Finding the right pressure for a chosen density in TeI2 (rutile)

At what pressure does the density of TeI2 (rutile) reach 5.0 g/cm³, to within 0.1 g/cm³? Calculations with r2SCAN+D3(BJ) in VASP answer the question. The choice is limited, as the calculations can be carried out only at 0, 0.5, 1 and 2 GPa.

Starting at 0 GPa, we obtain 4.3 g/cm³. At this point the value is too low. It is well established that pressure raises the density, so 1 GPa is the sensible next step. It gives 4.7 g/cm³. A linear estimate from the last two runs points to roughly 1.75 GPa, so the next run is at 2 GPa, the nearest available, giving 5.0 g/cm³. That is within the tolerance, so the search stops here.